To find the pressure at which NaI (rock salt) had an entropy at 298 K of 47.36 J/(K·mol of atoms), within 0.20 J/(K·mol of atoms), a series of PBEsol calculations was run in VASP. Runs were possible at 0, 0.5, 1, 1.5 and 2 GPa and at no intermediate or further settings.

The first value obtained, at 0 GPa, was 48.59 J/(K·mol of atoms).

Since the first run was at the limit of the range and gave too high a value, every remaining candidate lay on one side of it. The following run used 1 GPa and returned 46.56 J/(K·mol of atoms).

A straight line through the last two runs reached the target at about 0.61 GPa. The nearest available setting was 0.5 GPa, which gave 47.48 J/(K·mol of atoms).

The search was therefore finished, having reached 47.36 J/(K·mol of atoms) within the tolerance.